Screening of vanadium-doped crystals that contain silicon by change in volume per atom

The task is to find which of 10 vanadium-doped crystals that contain silicon has a change in volume per atom of -1.0 %, within 0.1 %. The change in volume per atom is calculated for one candidate at a time with PBEsol in the unnamed code. The table below lists the distance to the site's neighbours of the candidates, taken from previous calculations.

\begin{tabular}{lrrr}
\hline
candidate & crystal structure & defect & mean distance to neighbours (Å) \\
\hline
SiGe & zinc blende & V-doped, cell of 54 atoms & 2.4283 \\
TaWSi4 & Cmmm & V-doped, cell of 36 atoms & 2.5874 \\
Ti5Si3 & P6\_3/mcm & V-doped, cell of 48 atoms & 2.5468 \\
Ti2WMoSi4 & Pmm2 & V-doped, cell of 32 atoms & 2.7126 \\
MoSi2 & I4/mmm & V-doped, cell of 27 atoms & 2.5730 \\
ZrHfSi2O8 & Cm & V-doped, cell of 36 atoms & 1.9405 \\
ZrHfTi2Si8 & Cm & V-doped, cell of 24 atoms & 2.6274 \\
Y2Si2O7 & C2/m & V-doped, cell of 33 atoms & 1.7782 \\
MgZnSi2O6 & R3 & V-doped, cell of 40 atoms & 1.9112 \\
SiO2 & rutile & V-doped, cell of 48 atoms & 1.8802 \\
\hline
\end{tabular}

Previous results for vanadium-doped crystals that contain silicon point to an opposing tendency, namely that a larger distance to the site's neighbours mostly accompanies a smaller change in volume per atom. This informs the choice.

Starting with V-doped SiO2, the result was 1.4 %. The value lies above the target. The next calculation was for V-doped ZrHfTi2Si8, which has a larger distance to the site's neighbours (2.6274 Å), and the result was -1.0 %. This identifies the crystal in question, and no further candidates were examined.